Which of 9 crystals that contain gallium has an effective electron mass of 0.086 mₑ, within 0.010 mₑ? We answer this by calculating one candidate at a time with GLLB-SC in GPAW. Before these calculations, all structures were relaxed with PBE. For each candidate, the band gap is known from previous calculations, as listed here.

| candidate | structure | band gap (eV) |
|---|---|---|
| Al2GaInN4 | Pm | 2.8 |
| GaAlP2 | Pmc2_1 | 2.4 |
| Ga5SbP4 | Imm2 | 1.0 |
| ScGaO3 | R32 | 6.3 |
| AlGaO3 | R3 | 6.2 |
| GaAlP2 | R3m | 2.7 |
| Ga2CS | R3m | 1.8 |
| AlGa3As3P | Amm2 | 1.4 |
| Al2GaP3 | P3m1 | 2.7 |

Earlier results for crystals that contain gallium show that those with a larger band gap mostly have a larger effective electron mass. This guides the choice of the next candidate.

For Al2GaInN4, the first candidate, the effective electron mass is 0.237 mₑ.

Since we are above the target, we move to a smaller band gap. Ga5SbP4, at 1.0 eV, gives 0.093 mₑ.

Hence this crystal is the one we set out to find, and the search ends.